Among 10 crystals of space group P-6m2, the one with a maximum atomic spin moment of 1.31 μB, within 0.20 μB, is sought. The maximum atomic spin moment is calculated for one candidate at a time with PBE in CP2K. Structural relaxation was carried out with PBEsol before the calculations reported here. Earlier calculations provide the density of states near the Fermi level of every candidate, as summarised in the table below.

| candidate | DOS within 0.2 eV of the Fermi level (states/eV per atom) |
|---|---|
| Al3Co | 0.6 |
| Fe2AsBr | 1.1 |
| MnGa2SiO6 | 0.1 |
| Sc2CoSnO6 | 0.2 |
| MnGa2GeO6 | 0.1 |
| MnGa2SnO6 | 0.2 |
| CrMoN2 | 0.6 |
| Co2Pd2SiGe | 0.7 |
| MnGa2PbO6 | 0.1 |
| Ti2Te2O | 1.0 |

Among crystals of space group P-6m2, earlier results indicate that the maximum atomic spin moment is mostly smaller where the density of states near the Fermi level is higher. This trend was used in selecting candidates.

1. The calculation for MnGa2GeO6, chosen as the first candidate, gives 4.32 μB.
2. As the value exceeds the target, a candidate with a higher density of states near the Fermi level is chosen, namely Co2Pd2SiGe (0.7 states/eV per atom), which yields 1.17 μB.

This is within the tolerance of the target, 1.31 μB, and this crystal is therefore identified as the one sought. The search ended after two runs.